### Searching over the share of S replaced by O for a wanted lattice parameter a in ZnS (zinc blende)

We look for the share of S replaced by O that brings the lattice parameter a of ZnS (zinc blende) to 5.167 Å (tolerance 0.040 Å), calculating with PBEsol in VASP. Calculations can be done at 0, 25, 75 and 100 % and at no other setting.

The search begins at 75 %, with a result of 4.755 Å. That is too low. One run alone does not tell which way to go, so the next is at 0 %. It gives 5.361 Å.

The linear estimate from the last two runs is about 24 %. The closest available setting is 25 %, and it gives 5.159 Å. That matches 5.167 Å within the tolerance, so no more runs are needed.